Using biaxial strain in the (001) plane to adjust the density of Sr2TiNbO6 (P4/mmm)

Calculations with r2SCAN in the unnamed plane-wave code are used to answer one question: at which biaxial strain in the (001) plane does Sr2TiNbO6 (P4/mmm) reach a density of 5.557 g/cm³, within 0.020 g/cm³? The choice is restricted. Runs are possible at -3, -1.5, 0, +1.5 and +3 %, and not at values in between.

A first calculation at 0 % gives 5.445 g/cm³. Here the result is too low. Since stretching a crystal usually lowers its density, we can tell where to look rather than guess. The next run uses -1.5 %, and it yields 5.565 g/cm³. That value is near enough to the target, so we stop after two runs.